Among 9 crystals of space group R3, we want one with a formation energy of -1.2664 eV/atom, give or take 0.1000 eV/atom. The calculations use LDA in SIESTA and treat one candidate per run. Earlier calculations give the volume per atom of each candidate, listed in the table below.

```
candidate   volume per atom (Å³)
GaIn6Sb7                  33.102
FeRuBi2O6                 11.662
VCr3Si4                   11.806
ScAl2GaO6                  9.324
GaIn6As7                  27.006
TaVH2S6                   14.601
ZrHfTiSe6                 22.443
Al3Ga3WO12                 9.362
GaIn6P7                   24.289
```

Among crystals of space group R3, a larger volume per atom has mostly gone with a higher formation energy in earlier results, and the search uses this to choose the next candidate.

For the first candidate, Al3Ga3WO12, the calculation gives -2.7101 eV/atom.

The result is below the target. We move to a crystal with a larger volume per atom, ZrHfTiSe6 at 22.443 Å³, and obtain -1.3175 eV/atom.

That settles it after two runs: this crystal is the one we were looking for.